### Share of Ga replaced by Al at which GaBP2 (R3m) attains the wanted density

At which share of Ga replaced by Al does the density of GaBP2 (R3m) come to 2.6 g/cm³, within 0.1 g/cm³? This is answered by PBE calculations carried out in the unnamed code. Results can be obtained at 0, 33.3, 66.7 and 100 % and at no intermediate or additional settings.

The calculation at 66.7 % yields 2.9 g/cm³.

Since the result is too high and one run does not show the direction, 100 % is tried next. The result is 2.6 g/cm³.

This is within the tolerance, and the search ends.